Among 12 crystals of the CsCl type, one with a density of states near the Fermi level of 2.071 states/eV per atom (tolerance 0.070 states/eV per atom) is sought. Candidates are calculated one by one using WC in PySCF. All structures were first relaxed with PBEsol and then used as input. Values of mean atomic mass, available for all candidates, are given in the following table.

```
candidate	mean atomic mass (u)
RuSi	64.58
CoSi	43.51
ScCu	54.25
ZrCu	77.39
PtSi	111.58
PdSi	67.25
NbCu	78.23
CePt	167.60
TiCu	55.71
LuY	131.94
NiSi	43.39
HfCu	121.02
```

Guiding rule, from earlier results for crystals of the CsCl type: the mean atomic mass and the density of states near the Fermi level mostly rise together, so a higher mean atomic mass points to a higher density of states near the Fermi level.

1. The first candidate is PdSi. Its density of states near the Fermi level comes out as 0.329 states/eV per atom.
2. The result is too low. LuY, with a higher mean atomic mass (131.94 u), follows and gives 2.058 states/eV per atom.

The value agrees with 2.071 states/eV per atom within tolerance, which identifies this crystal as the one being searched for.